This entry finds the share of Pt replaced by Pd at which the volume per atom of CrPt3 (Cu3Au type) reaches 13.65 Å³, within 0.02 Å³. Calculations with LDA in the unnamed plane-wave code supply each value. Only the settings 0, 33.3, 50, 83.3 and 100 % are available for this search.

The first run, at 33.3 %, gives 13.92 Å³. The value is too high, and a single run gives no direction, so the next run uses 50 %. It yields 13.85 Å³. A straight line through the last two runs reaches the target at about 98 %. The nearest available setting is 100 %, and it gives 13.64 Å³. This result is close enough to 13.65 Å³, and the search ends after three runs.